### A crystal with the wanted minimum direct gap among crystals of space group Amm2

The task here is to pick out, from 9 crystals of space group Amm2, one with a minimum direct gap of 1.2 eV to within 0.2 eV. The minimum direct gap is calculated one crystal after another, using HSE06@PBE in GPAW 26.7.0. The geometries used here were relaxed with PBEsol first.

Known mean atomic mass for all candidates:

<table>
<tr><th>candidate</th><th>mean atomic mass (u)</th></tr>
<tr><td>Ga3InN4</td><td>47.50</td></tr>
<tr><td>Li8SiGeO8</td><td>15.79</td></tr>
<tr><td>BaSrHf2O6</td><td>67.79</td></tr>
<tr><td>Al2GaInAs3P</td><td>61.78</td></tr>
<tr><td>SrHf2PbO6</td><td>74.78</td></tr>
<tr><td>SrHf2PbS6</td><td>84.42</td></tr>
<tr><td>Zr3SiO8</td><td>35.81</td></tr>
<tr><td>CsNaTa2O6</td><td>61.38</td></tr>
<tr><td>SrHf2PbSe6</td><td>112.56</td></tr>
</table>

The choice leans on earlier results for crystals of space group Amm2, where a higher mean atomic mass has mostly meant a smaller minimum direct gap.

Candidate 1 is SrHf2PbO6, with a minimum direct gap of 4.7 eV. Too high. Going to a higher mean atomic mass, I picked SrHf2PbSe6 (112.56 u), which gives 1.3 eV. That is the one. Finished after two runs.